The question here is at which share of Si replaced by Sn the Debye temperature of SiGe (zinc blende) reaches 316 K, within 10 K, and calculations with PBE in the unnamed plane-wave code are used to answer it. At our disposal are runs at the settings 0, 25, 50, 75 and 100 % and at no others, and it is within this set that the answer has to be found.

At 0 %, the starting point, the result is 450 K. The search began at an end of the available settings, where the result proved too high. With every remaining option on the opposite side, the natural next step was 25 %, and it produced 376 K. The last two runs, joined by a straight line, suggest that the target is reached at about 45 %. We therefore take 50 %, the nearest setting, and obtain 321 K. With this value inside the tolerance, the search comes to an end.